## Matching a required work function within a set of films that contain tantalum

From 9 films that contain tantalum, a crystal is to be identified whose work function is 4.180 eV, within 0.050 eV. The work function is obtained one candidate at a time from PBE calculations in GPAW 26.7.0.

The values of mean nearest-neighbour distance from earlier calculations are collected in the following table.

```
candidate,crystal structure,film,mean nearest-neighbour distance (Å)
Ta4Nb2C3(10-10),–,"8 Å, Nb at the surface",2.1515
Ta6Al2Ga7(100),–,"10 Å, Al at the surface",2.7178
TaVC2(110),P4/mmm,8.7 Å,2.0798
ZrTaC2(110),P4/mmm,4.6 Å,2.2056
TaNb2C3(001),I4/mmm,13.5 Å,2.1795
TiTaNbC3(110),I4mm,6.7 Å,2.1391
Ta2NbGe6(001),–,"14 Å, Ta at the surface",2.6234
TaAl3(100),I4/mmm,5.8 Å,2.7256
ZrTa4C5(010),Immm,4.5 Å,2.1692
```

Since earlier results for films that contain tantalum show that a larger mean nearest-neighbour distance mostly accompanies a larger work function, this relation serves as a guide in choosing among the candidates.

1. Starting with ZrTa4C5(010), the calculated work function is 3.159 eV.
2. As the value falls short of the target, the next candidate should have a larger mean nearest-neighbour distance. This is Ta6Al2Ga7(100), at 2.7178 Å, which gives 4.113 eV.
3. The result lies below the target. The next choice is therefore TaAl3(100), whose mean nearest-neighbour distance of 2.7256 Å is larger. Its result is 4.381 eV.

Since the required mean nearest-neighbour distance should lie between 2.7178 Å and 2.7256 Å, as the results and the guiding rule indicate, and since no untried candidate has a mean nearest-neighbour distance in that interval, the search closes without a result. The closest value found was Ta6Al2Ga7(100)'s, 4.113 eV.